# Crystals that contain lithium and their band gaps: finding the one we needed

Among 14 crystals that contain lithium, we looked for a crystal whose band gap came to 13.629 eV, to within 0.200 eV, running G0W0@PBEsol in VASP 6.6.1 for one candidate at a time. The geometries came from an earlier relaxation with PBEsol.

What we knew going in was the mean atomic mass of each candidate, shown below.

| candidate | structure | mean atomic mass (u) |
|---|---|---|
| LiScO2 | I4_1/amd | 21.0 |
| LiSiBO4 | I-4 | 15.7 |
| Li2Te | antifluorite | 47.2 |
| Li4VInO6 | Cm | 24.1 |
| NaLiO | half-Heusler | 15.3 |
| Li4YTaO6 | C2 | 32.8 |
| SrLi2SnS4 | I-42m | 43.6 |
| LiBr | rock salt | 43.4 |
| LiSrH3 | cubic perovskite | 19.5 |
| Li2YBiS4 | C2/m | 55.0 |
| NaLiSe | half-Heusler | 36.3 |
| LiNbO3 | R3c | 29.6 |
| LiF | rock salt | 13.0 |
| Li4YSbO6 | C2 | 27.9 |

We relied on a trend from earlier results for crystals that contain lithium: a higher mean atomic mass mostly came with a smaller band gap. Our first calculation was for LiSiBO4 and gave a band gap of 9.433 eV. The value was too low. Next came LiF, a crystal with a lower mean atomic mass (13.0 u), and it gave 13.582 eV. We stopped at LiF, with 13.582 eV, close enough to 13.629 eV and reached after two runs.